Searching crystals of space group P6_3mc for a target band gap

The question is which of 11 crystals of space group P6_3mc has a band gap of 1.40 eV. A tolerance of 0.20 eV is allowed. Each candidate is calculated one at a time with r2SCAN in the unnamed code. The following table shows the mean atomic mass for each candidate. These values are known in advance.

| candidate | mean atomic mass (u) |
|---|---|
| LaN | 76 |
| LiGeN | 31 |
| AlN | 20 |
| ScAlCO | 25 |
| MgSe | 52 |
| CdBr2 | 91 |
| SnS2 | 61 |
| CdSe | 96 |
| BN | 12 |
| LiF | 13 |
| GaN | 42 |

The choice rests on earlier results for crystals of space group P6_3mc. There, a higher mean atomic mass mostly comes with a smaller band gap. The first candidate is MgSe. Its band gap comes out as 3.36 eV. The result lies above the target. So we move to a higher mean atomic mass. LaN, with 76 u, gives 1.44 eV. This crystal fits. The search is complete after two runs.